**Target band gap of BaO2 (I4/mmm) reached through the thickness of a film with (001) faces**

The thickness of a film with (001) faces at which the band gap of BaO2 (I4/mmm) reaches 2.55 eV, within 0.02 eV, is sought by calculations with LDA in VASP 6.6.1. Prior to these calculations, the structures had been relaxed with PBE. No settings other than 3.5, 6.9, 10.4 and 13.8 Å were considered in the runs.

Starting at 10.4 Å, a value of 2.26 eV is obtained. Too low a value is obtained, so a second run is made at 6.9 Å to establish the direction. The result is 2.36 eV. Since the last step fell short, the setting is moved further in the same direction, to 3.5 Å. This yields 2.55 eV. The target of 2.55 eV is met within the tolerance, and the search is stopped.